For Pb4Se3S (P4/mmm), we vary the strain along [001] under uniaxial stress and calculate the mean nearest-neighbour distance with PBE in GPAW 26.7.0 until it meets 2.930 Å, within 0.006 Å. The available runs cover -4.5, -3, -1.5 and 0 % and no other settings.

The first run, at 0 %, gives 3.053 Å. The current result is too high, and stretching a crystal usually moves its atoms apart. The next run therefore uses -1.5 % and yields 3.019 Å. From a linear estimate on the last two points, the target lies at about -5.4 %. The run at the nearest setting, -4.5 %, gives 2.930 Å. This lies within the tolerance of the target, so the search ends here.